Finding the share of Ti replaced by Nb that gives TiC (rock salt) a chosen entropy at 298 K

Using PET-OMAD-S in UPET, we look for the share of Ti replaced by Nb that gives TiC (rock salt) an entropy at 298 K of 15.02 J/(K·mol of atoms), within 0.40 J/(K·mol of atoms). For this question the available settings are 0, 25, 50, 75 and 100 %, and the answer must be drawn from among them.

The search starts at 75 %, where the calculation gives 17.28 J/(K·mol of atoms). Since the value is too high and a single run gives no direction, a further run follows at 25 %. It gives 13.88 J/(K·mol of atoms). By a linear estimate from the two latest runs the target lies at about 42 %, so the next run is made at 50 %, the nearest setting available. It gives 15.28 J/(K·mol of atoms). That is within the tolerance, and the search stops here.

Taken together, the runs just described form the sequence shown in the table below.

```
share replaced (%)  entropy at 298 K (J/(K·mol of atoms))
75                                                  17.28
25                                                  13.88
50                                                  15.28
```